Calculations with PET-MAD-S 1.6 in UPET are used to find the thickness of a film with (10-10) faces at which NbN (NiAs type) attains a mean nearest-neighbour distance of 2.1548 Å, to within 0.0030 Å. Runs can be carried out at 5.2, 7.8, 10.3 and 12.9 Å, and at no other setting.

The opening run is made at 10.3 Å and gives 2.1676 Å. As the value exceeds the target and the direction of change is not yet known, a further run at 12.9 Å is made. It yields 2.1777 Å. Reversing the direction of the last step, the next run at 5.2 Å gives 2.1176 Å. Since the results at 5.2 Å and 10.3 Å bracket the target, 7.8 Å is chosen next. The run gives 2.1566 Å. This satisfies the tolerance, which concludes the search.